Among 10 crystals of space group Cm, we seek one whose maximum atomic spin moment equals 0.49 μB within 0.06 μB. The maximum atomic spin moment is computed with PBEsol in SIESTA, for a single candidate per run.

We begin from values obtained in earlier calculations. The density of states near the Fermi level of each candidate is shown below.

```
candidate  DOS within 0.2 eV of the Fermi level (states/eV per atom)
CoCu4Ag                                                        0.891
Co2Ni3Cu2                                                      1.109
CoNiCu                                                         1.084
Fe2NiCu                                                        0.739
FePt3B4                                                        0.313
FeCo2NiB2                                                      1.033
Co4NiCu5                                                       0.999
FeNi3B4                                                        0.382
Co3Ni3Pd4                                                      1.188
FeCo3B4                                                        0.471
```

For crystals of space group Cm, earlier results indicate that the maximum atomic spin moment is mostly larger when the density of states near the Fermi level is higher. The next candidate is chosen with this in mind.

1. Run 1: Fe2NiCu, which gives 2.50 μB.
2. Since we are above the target, we move to a lower density of states near the Fermi level. FePt3B4, at 0.313 states/eV per atom, gives 0.39 μB.
3. A straight line through the last two results puts the target at a density of states near the Fermi level of about 0.333 states/eV per atom. Of the remaining candidates, FeNi3B4 (0.382 states/eV per atom) comes nearest. It gives 0.46 μB.

This crystal is therefore the one we were looking for, and the search ends after three runs.